### Which value of the pressure gives MgZnO2 (P-6m2) the required minimum direct gap

Let us find the pressure at which MgZnO2 (P-6m2) reaches a minimum direct gap of 2.64 eV, to within 0.01 eV. We try settings one at a time, calculating each with GPAW 26.7.0 at the r2SCAN+D3(BJ) level. A relaxation with PBEsol provided the crystal structures for these calculations. Only the settings 0, 1.5, 3 and 4.5 GPa are open to us, so we work with these.

At 0 GPa, the first calculation gives 2.55 eV. We began at one end of the range and got a value below the target. The search can only continue in one direction now. Trying 1.5 GPa gives 2.58 eV.

A straight line through the last two runs reaches the target at about 4.5 GPa. The nearest available setting is 4.5 GPa, and it gives 2.64 eV. The result falls within the tolerance, so the search is finished after three runs.

For reference, here are all the runs from this exercise, in the order they were carried out.

| pressure (GPa) | minimum direct gap (eV) |
|---|---|
| 0 | 2.55 |
| 1.5 | 2.58 |
| 4.5 | 2.64 |